We have 9 crystals of space group R-3m that contain sulfur. We want one whose volume per atom is 24.153 Å³, give or take 0.090 Å³. Candidates are calculated one by one with PBE in VASP 6.6.1. The table below gives the known mean atomic mass of each candidate.

```json
[
  {"candidate": "NaCrS2", "mean atomic mass (u)": 34.8},
  {"candidate": "SrZnS2", "mean atomic mass (u)": 54.3},
  {"candidate": "MoSn3S8", "mean atomic mass (u)": 59.0},
  {"candidate": "HgSn3S4", "mean atomic mass (u)": 85.6},
  {"candidate": "Zr3PtS8", "mean atomic mass (u)": 60.4},
  {"candidate": "CaPbS2", "mean atomic mass (u)": 77.8},
  {"candidate": "VSn3S8", "mean atomic mass (u)": 55.3},
  {"candidate": "MgSn3S4", "mean atomic mass (u)": 63.6},
  {"candidate": "Fe3Bi3S8", "mean atomic mass (u)": 75.1}
]
```

We use a rule from earlier results for crystals of space group R-3m that contain sulfur. A higher mean atomic mass usually comes with a larger volume per atom. This guides the choice.

Our first choice is MgSn3S4. The calculation gives 23.358 Å³. The value falls short. We choose Fe3Bi3S8 next, since its mean atomic mass, 75.1 u, is higher. It gives 23.112 Å³. Against the rule of thumb, Fe3Bi3S8 takes us further from the target. The mean atomic mass is clearly not the only factor. We keep going. A higher mean atomic mass should bring the value up. So we try HgSn3S4, at 85.6 u. The result is 24.138 Å³. That is the crystal we wanted. It took three runs.